Goal: a bulk modulus of 42.7 GPa (tolerance 2.0 GPa) among 10 crystals that contain selenium. Method: SevenNet-l3i5+D3(BJ) in SevenNet 0.13.0, one candidate per run. For each candidate, the volume per atom from earlier calculations is as follows.

```
candidate             volume per atom (Å³)
GaInSe2 (Pm)                        27.014
Sb2Te2Se (C2/m)                     29.691
Mg2Zn6TeSeS6 (Cm)                   21.642
Ge3SnSe4S4 (P1)                     25.646
Bi8Se9 (R-3m)                       28.898
Bi4Te2Se3S (Pm)                     29.773
AlCu2BSe4 (I-4)                     18.982
LiGaSeS (I2_12_12_1)                20.955
HfTiSe4 (Pc)                        21.018
WTeSe (P-6m2)                       22.065
```

Earlier results for crystals that contain selenium show that those with a larger volume per atom mostly have a lower bulk modulus. I use this to guide the choice.

Starting candidate: Bi8Se9, result 37.6 GPa. To bring the value up, I picked GaInSe2, with a smaller volume per atom (27.014 Å³), and got 29.4 GPa. Against the rule of thumb, GaInSe2 moved away from the target. Since the volume per atom does not decide everything, I carried on. Since the value falls short of the target, I took Ge3SnSe4S4, whose volume per atom is smaller at 25.646 Å³. The result was 17.6 GPa. Contrary to the rule of thumb, Ge3SnSe4S4 lies further from the target. The volume per atom is evidently not all that counts, and I went on with further candidates. Since the value falls short of the target, I took LiGaSeS, whose volume per atom is smaller at 20.955 Å³. The result was 43.1 GPa. The calculation for LiGaSeS gave 43.1 GPa, which meets the target of 42.7 GPa. The search took four runs.